I want the pressure at which InBPN (P3m1) has a minimum optical phonon frequency of 128.3 cm⁻¹, to within 0.5 cm⁻¹. To find it, I run PBEsol calculations in GPAW. I can only carry out calculations at 0, 4, 8 and 12 GPa and at no other setting.

My first calculation is at 8 GPa, and the result is 122.2 cm⁻¹.

This is too low, and one run does not tell me which way to go, so I try 0 GPa. It gives 128.2 cm⁻¹. With this I have met the target of 128.3 cm⁻¹ after two runs.